At what biaxial strain in the (001) plane does CaTiO3 (I4/mcm) have a density of 3.92 g/cm³, within 0.01 g/cm³? Calculations with PET-OMat-S in UPET answer this. Of all possible settings, only -4.5, -3, -1.5 and 0 % are covered by calculations.

The search begins at −1.5 %, with a result of 4.01 g/cm³. It is known that stretching a crystal usually lowers its density. With the current value too high, the next run uses 0 % and yields 3.93 g/cm³. That result meets the target of 3.92 g/cm³ within the tolerance, so no further runs are needed.